Target: a density of 6.750 g/cm³ for Co2Ni2Si3Ge (Pm), within 0.020 g/cm³. Setting: biaxial strain in the (100) plane. Method: MACE-MPA-0 in MACE. Runs can be done only at -4.5, -3, -1.5 and 0 %, and at no other settings.

First up is 0 %, giving 6.647 g/cm³. So far the result is too low, and stretching a crystal usually lowers its density. That points to -3 %, and the run there gives 6.859 g/cm³. The last two runs, joined by a straight line, suggest about -1.5 %. At -1.5 %, the nearest setting on offer, the result is 6.756 g/cm³. This result is within tolerance, and the search is done.